Which of the crystals that contain silver has the wanted band gap?

The goal is a band gap of 0.74 eV, within 0.10 eV. The candidates are 13 crystals that contain silver. We calculate them one after the other with PBE, using VASP. The mean atomic mass of each candidate is already known. It is listed below.

```json
[
  {"candidate": "AlAg (R-3m)", "mean atomic mass (u)": 67.4},
  {"candidate": "GaAg2Pt (F-43m)", "mean atomic mass (u)": 120.1},
  {"candidate": "LiTaNbAgO6 (C2)", "mean atomic mass (u)": 48.5},
  {"candidate": "CsKScAgCl6 (F-43m)", "mean atomic mass (u)": 53.8},
  {"candidate": "LiAgCl2 (Pmn2_1)", "mean atomic mass (u)": 46.4},
  {"candidate": "Mg2InAgSe4 (Cm)", "mean atomic mass (u)": 73.4},
  {"candidate": "K2AgBi (Cmcm)", "mean atomic mass (u)": 98.8},
  {"candidate": "AgPt2IrMo4 (Pmm2)", "mean atomic mass (u)": 134.3},
  {"candidate": "TiAg3 (Imm2)", "mean atomic mass (u)": 92.9},
  {"candidate": "RbAgS (I4/mmm)", "mean atomic mass (u)": 75.1},
  {"candidate": "MnCdNiAg (P4mm)", "mean atomic mass (u)": 83.5},
  {"candidate": "NaAgTe (P4/nmm)", "mean atomic mass (u)": 86.2},
  {"candidate": "LiAg2Ge (Heusler)", "mean atomic mass (u)": 73.8}
]
```

Which candidate comes next? For crystals that contain silver, earlier results help. A higher mean atomic mass there mostly means a smaller band gap.

First we calculate CsKScAgCl6. Its band gap is 3.27 eV. The result is too high. Next comes a crystal with a higher mean atomic mass. We take GaAg2Pt (120.1 u) and get 0.00 eV. A straight line through the last two results reaches the target at a mean atomic mass of about 105.1 u. The nearest remaining candidate is K2AgBi, with 98.8 u. We get 0.70 eV. This value is close enough to 0.74 eV. We have found our crystal.